We want the band gap of Ga3P2N (Cmc2_1) at 1.397 eV, within 0.040 eV, and need the share of P replaced by As that gets us there. Method: PBEsol, program: VASP. The available settings are limited to 0, 25, 50, 75 and 100 %, and the answer must be sought among these.

At 75 % the first run comes out at 0.914 eV. Below target. A second run at 25 % should show the direction. It gives 1.425 eV. That is within the tolerance, so the search stops here after two runs.